The aim is to find, among 13 crystals that contain hafnium, one whose effective electron mass is 0.41 mₑ to within 0.01 mₑ. Each candidate is calculated in turn with LAK, using VASP. The geometries come from an earlier relaxation with PBE.

Below is the minimum direct gap of each candidate, as found in earlier calculations.

| candidate | structure | minimum direct gap (eV) |
|---|---|---|
| HfWO5 | I4mm | 2.090 |
| Ba2CaHf3O9 | Amm2 | 4.625 |
| Sr3Hf2O7 | I4/mmm | 4.701 |
| HfSiC2 | P6_3mc | 1.614 |
| Zr2HfSnO8 | P-4m2 | 3.281 |
| Mg2HfGeO6 | R3 | 4.696 |
| Ba2Hf2N3Cl3 | P-4m2 | 0.667 |
| HfSi3GeSnN8 | Pm | 2.716 |
| Sr2HfPbO6 | C2/m | 2.598 |
| MgHfSi2O7 | C2 | 5.529 |
| HfGeO4 | P-4m2 | 1.772 |
| HfAl2SnO6 | P4/mmm | 2.763 |
| Hf2GeN4 | Pm | 2.123 |

In earlier results for crystals that contain hafnium, the ones whose minimum direct gap is larger mostly have an effective electron mass that is larger, so the minimum direct gap is a useful guide here. The search begins with MgHfSi2O7. Its effective electron mass is 0.64 mₑ. The value lies above the target, and Hf2GeN4, whose minimum direct gap of 2.123 eV is smaller, is tried next. The result is 0.41 mₑ. With that, the crystal we were after is found, after two runs.